### Which of the crystals that contain iridium has the density of states near the Fermi level we want?

Which of 10 crystals that contain iridium has a density of states near the Fermi level of 1.2 states/eV per atom, within 0.1 states/eV per atom? I calculate the density of states near the Fermi level with LDA in FLEUR MaX-R8.1, one candidate at a time. For the structures themselves I relied on a prior relaxation with r2SCAN. I list the known mean atomic mass for each candidate here.

```
candidate   structure  mean atomic mass (u)
Ni2Ir7          P-31m                   163
Cu2Ir       CdI2 type                   106
HfIr3      Cu3Au type                   189
Co2IrSi6        P-3m1                    53
SrIrAs       P6_3/mmc                   118
Cu5IrWMo         Amm2                    99
Co3IrMo4         Pmm2                    94
Al2CoIr       Heusler                    76
Al2CuIr       Heusler                    77
Rh2IrSn        I4/mmm                   129
```

Earlier results for crystals that contain iridium show that those with a higher mean atomic mass mostly have a higher density of states near the Fermi level. I use this to choose the next candidate. I begin the search with Co3IrMo4 and obtain 0.9 states/eV per atom. The result is below the target. I therefore choose Rh2IrSn, with a higher mean atomic mass of 129 u, and get 1.2 states/eV per atom. So this crystal is the one I wanted, and I stop here.